Aim of this experiment: find, among 13 crystals of three elements, one with a shear modulus of 44.8 GPa (tolerance 2.0 GPa). Method: HSE12s in the unnamed code, one candidate after the other.

Earlier calculations already give the volume per atom for every candidate. These values are collected in the following table.

| candidate | structure | volume per atom (Å³) |
|---|---|---|
| Al3NiAg2 | P4/mmm | 14.9 |
| Al2NiAg | Heusler | 13.9 |
| Ti2Pb2O5 | P4/mmm | 13.8 |
| LiCo2Si | Heusler | 9.6 |
| TaNbGe | I4/mmm | 17.1 |
| HfTaGe | I4/mmm | 18.3 |
| LaZnSi | P6_3/mmc | 22.7 |
| Al2NiPt | Heusler | 13.1 |
| SrIrAs | P6_3/mmc | 23.1 |
| ScAgS2 | P-42_1m | 19.4 |
| Sr2Ti2O5 | P4/mmm | 12.8 |
| YAgS2 | P-42_1m | 21.9 |
| Al2NiCu | Heusler | 12.4 |

The choice is guided by earlier results for crystals of three elements. In those, crystals with a larger volume per atom mostly show a lower shear modulus.

The first candidate is Al3NiAg2. Its shear modulus comes out as 40.2 GPa. Since we are below the target, we move to a smaller volume per atom. Al2NiAg, at 13.9 Å³, gives 43.8 GPa. This value matches the target of 44.8 GPa, so the crystal is the one sought, and we stop here.